**Finding a crystal with a chosen shear modulus among crystals of space group P-3m1**

Which of 13 crystals of space group P-3m1 has a shear modulus of 8.5 GPa, within 0.9 GPa? To answer this, candidates are calculated one after another with rVV10 in the unnamed code. Earlier calculations give the following values of volume per atom for the candidates.

```
candidate,volume per atom (Å³)
Ta3NbS8,20.0
CdGe2Cl6,25.7
MnGa2S4,21.3
ZrNb3S8,20.6
TaWSe4,22.2
Sc4GeTe7,30.3
ZrPt3S8,20.4
Sc2Ge2Te5,29.8
HgGe2Br6,30.1
NbPt3S8,20.0
Hf3MoS8,21.6
Ga2Fe2O5,11.4
V2Pd3S8,23.0
```

Among crystals of space group P-3m1, a larger volume per atom has mostly come with a lower shear modulus in earlier results. The search used this to decide which candidate to try.

We start with ZrPt3S8, which gives a shear modulus of 24.1 GPa.

Too high, so a crystal with a larger volume per atom is tried: HgGe2Br6, at 30.1 Å³, which gives 8.5 GPa.

The result matches the target of 8.5 GPa within the tolerance, so this crystal is the one sought.